# Finding the strain along [001] under uniaxial stress at which InP (zinc blende) reaches a target volume per atom

We sought the strain along [001] under uniaxial stress at which the volume per atom of InP (zinc blende) reaches 26.166 Å³, within 0.008 Å³, using PBE+D3 calculations in SIESTA 5.4.2. Within this study, runs can be made at -2.25, -1.5, -0.75 and 0 % and at no other setting.

Starting from −0.75 %, we obtain 26.226 Å³. At this stage the result was too high. It is known that stretching a crystal usually gives it more volume, so −1.5 % was chosen next, giving 26.170 Å³. No further settings were tried, as this value falls within the tolerance. The search thus required two runs.